This search seeks the strain along [001] under uniaxial stress for which the transverse strain of WMo2 (Fmmm) equals -0.3 % within 0.1 %. All runs are PBEsol calculations in VASP 6.6.1. Only the settings -2, -1, +1 and +2 % are available for calculation.

At -2 %, the first run yields 0.7 %.

The search has so far given a value that is too high. We used the fact that a crystal that is stretched in one direction usually shrinks across it to choose the next setting. That setting is +1 %. The result is -0.3 %. The target is met within the tolerance. The search ends with this run.